Screening crystals of space group Pm by mean nearest-neighbour distance

Among 10 crystals of space group Pm I want to find one with a mean nearest-neighbour distance of 2.0029 Å, within 0.0300 Å. The mean nearest-neighbour distance is computed with PBEsol in VASP 6.6.1 for one candidate after another. The table below lists the mean atomic mass of each candidate, which is already known.

```
candidate    mean atomic mass (u)
Li4H8I3ClO4                  25.8
SrCa3Br2N2                   49.5
Cs2Y2S3O                     69.5
MgGaInSnN4                   47.9
Co3PdGe4                     71.7
TiMo3Ge8                     76.4
Ag3Ir3W4Mo2                 152.3
Si5Ge7                       54.1
La3In4BiO12                  63.8
Sc2ZnSnN4                    41.3
```

Within crystals of space group Pm, earlier results point to a trend: the mean atomic mass and the mean nearest-neighbour distance mostly increase together. I choose the next candidate with this in mind. My first choice is La3In4BiO12, with a result of 2.1993 Å. That is too high, so I turn to a crystal with a lower mean atomic mass: MgGaInSnN4, at 47.9 u. It gives 2.0193 Å. The result lies within the tolerance of the target, which makes this the crystal I wanted.